In this exercise I search 14 films that contain cadmium for a surface energy of 0.80 J/m², within 0.01 J/m², calculating one candidate at a time with Stillinger-Weber in LAMMPS 22 Jul 2025. Before starting, I list the mean nearest-neighbour distance of the candidates, which earlier calculations have already provided.

```
candidate             crystal structure    film  mean nearest-neighbour distance (Å)
CdHgSeS(11-20)                      R3m   8.4 Å                                 2.55
CdSe(110)                   zinc blende  11.0 Å                                 2.62
ZnCdSe2(11-20)                      R3m  16.8 Å                                 2.49
ZnCd2TeSe2(11-20)                  P3m1   8.8 Å                                 2.57
Zn3Cd3TeSe3S2(10-10)               P31m  12.6 Å                                 2.46
ZnCdHgSe3(11-20)                   P3m1  10.5 Å                                 2.54
Cd3SeS2(110)                     Cmc2_1  12.6 Å                                 2.54
ZnCdTeSe(11-20)                     R3m  10.9 Å                                 2.55
ZnCd2Se2S(010)                       Cm   8.4 Å                                 2.46
Zn2Cd3Te3S2(11-20)                  R3m   8.5 Å                                 2.56
CdS(10-10)                     wurtzite  14.3 Å                                 2.53
CdHg2S3(11-20)                     P3m1   8.3 Å                                 2.53
Cd4SeS3(11-20)                     P3m1  10.6 Å                                 2.54
ZnCdHg4Se6(010)                      Cm   6.4 Å                                 2.56
```

Earlier results for films that contain cadmium show that those with a larger mean nearest-neighbour distance mostly have a lower surface energy. I use this to choose the next candidate.

I start with Zn2Cd3Te3S2(11-20). The calculation gives 0.64 J/m². This is too low, so I take a crystal with a smaller mean nearest-neighbour distance next: ZnCdSe2(11-20), whose mean nearest-neighbour distance is 2.49 Å. It gives 0.82 J/m². I need a lower value, so I go to a crystal with a larger mean nearest-neighbour distance. For CdS(10-10), with 2.53 Å, I get 0.80 J/m². That fits 0.80 J/m² within the tolerance, and the search ends after three runs.